### Picking from crystals of two elements the crystal closest to a target volume per atom

Target: a volume per atom of 12.63 Å³, give or take 0.50 Å³. Candidates: 9 crystals of two elements. Method: PBEsol in the unnamed plane-wave code, one crystal per run.

Known beforehand, the mean atomic mass of the candidates:

```
candidate    structure  mean atomic mass (u)
WSi        zinc blende                 106.0
PtTe2        CdI2 type                 150.1
CaC2              C2/m                  21.4
Al2O3             Amm2                  20.4
NiO2                Cm                  30.2
KBr              P-3m1                  59.5
GeAs              C2/m                  73.8
AlCu              C2/m                  45.3
PbS2              R-3m                  90.4
```

For crystals of two elements, earlier results point one way: a higher mean atomic mass mostly comes with a larger volume per atom. The choice of candidate follows this. First candidate: WSi. Its volume per atom comes out at 21.10 Å³. Too high. So next a crystal with a lower mean atomic mass: KBr, whose mean atomic mass is 59.5 u. It gives 35.25 Å³. KBr went the wrong way, against the rule of thumb. The mean atomic mass does not decide everything. We continue. Since that is too high, we pick a crystal with a lower mean atomic mass, namely Al2O3 at 20.4 u. It gives 12.49 Å³. That settles it. This crystal is the one looked for.